Task: find the strain along [110] under uniaxial stress at which the minimum direct gap of C (diamond) reaches 5.582 eV, within 0.020 eV. Calculations with TM in VASP. Runs are available only at -2.4, -1.6, -0.8 and 0 %.

At 0 %: 5.734 eV. Result of the first run is above the target. That run already sat at the limit of the range, so the search can only move one way. -1.6 % gives 5.408 eV.

Estimate by straight line: -0.75 %. Next run at -0.8 %: 5.575 eV. This is within the tolerance around the target of 5.582 eV, so the search ends here after three runs.

The runs so far are listed below in chronological order.

```
strain (%)  minimum direct gap (eV)
0                             5.734
-1.6                          5.408
-0.8                          5.575
```